At what pressure does the lattice parameter b of TiNb4VN6 (Pmm2) equal 4.2557 Å to within 0.0020 Å? This is determined by PET-OMAD-S calculations in UPET. Calculations are available only at the following settings: 0, 4, 8 and 12 GPa.

Run 1: at 0 GPa, result 4.2881 Å. The current result is too high, and pressure usually shortens the lattice parameters. The search therefore moves to 4 GPa. Result: 4.2712 Å. The linear estimate based on the last two runs is 7.7 GPa. At 8 GPa, the nearest setting available, the result is 4.2545 Å. With this result the target of 4.2557 Å is reached within the tolerance, and the search stops.

A complete record of the runs, in the order carried out, is given below.

| pressure (GPa) | b (Å) |
|---|---|
| 0 | 4.2881 |
| 4 | 4.2712 |
| 8 | 4.2545 |